Target for this series: a mean nearest-neighbour distance of 2.6569 Å for TiTaAl6 (Cmmm), within 0.0080 Å, by adjusting the biaxial strain in the (010) plane. Calculations are done with PET-OMAD-S in UPET. Calculations could be carried out only at the following settings: -3, -1.5, 0, +1.5 and +3 %.

A first calculation was made at 0 %. It gave 2.6960 Å.
The present result is too high, and because stretching a crystal usually moves its atoms apart, the appropriate side of the range is clear. The next run, at -1.5 %, returned 2.6544 Å.
This result falls within the accepted tolerance around the target of 2.6569 Å. No further setting was tested.
Interpolating between the runs, exactly 2.6569 Å would be reached at about -1.41 %.